## Selection from films that contain zirconium by work function

The search covers 13 films that contain zirconium, with a target work function of 3.69 eV and a tolerance of 0.05 eV. Calculations are made with PBEsol in VASP 6.6.1, one candidate at a time. From previous calculations, the mean nearest-neighbour distance is available for each candidate. These values are given below.

| candidate | crystal structure | film | mean nearest-neighbour distance (Å) |
|---|---|---|---|
| ZrMoN2(11-20) | P-6m2 | 6.0 Å | 2.063 |
| Zr2NbN3(10-10) | P-3m1 | 8.3 Å | 2.117 |
| Zr3Nb2(11-20) | – | 8 Å, Nb at the surface | 2.748 |
| ZrNbCN(11-20) | R3m | 9.6 Å | 2.145 |
| ZrPtSi(001) | Pnma | 11.3 Å | 2.553 |
| ZrHf2C3(001) | Immm | 14.7 Å | 2.258 |
| ZrVC2(11-20) | R-3m | 6.2 Å | 2.005 |
| Zr2Al(11-20) | P6_3/mmc | 7.3 Å | 2.834 |
| ZrNiSi2(100) | Pmn2_1 | 9.6 Å | 2.417 |
| MgZr6Sn(111) | – | 10 Å, Sn at the surface | 3.035 |
| ZrN(001) | rock salt | 20.4 Å | 2.240 |
| ZrFe2Si2(100) | I4/mmm | 5.7 Å | 2.344 |
| ZrNb2CN2(001) | I4/mmm | 20.0 Å | 2.173 |

In choosing among the candidates, use is made of the observation that, for films that contain zirconium, a larger mean nearest-neighbour distance mostly goes with a larger work function. The search starts with ZrNbCN(11-20), for which 3.27 eV is obtained. Too low. A larger mean nearest-neighbour distance is chosen next, that of ZrNiSi2(100) (2.417 Å), which yields 4.11 eV. A straight line through the last two results puts the target at a mean nearest-neighbour distance of about 2.281 Å. ZrHf2C3(001) comes nearest among those left (2.258 Å) and gives 3.70 eV. This matches 3.69 eV within the tolerance, so the search is concluded with this crystal.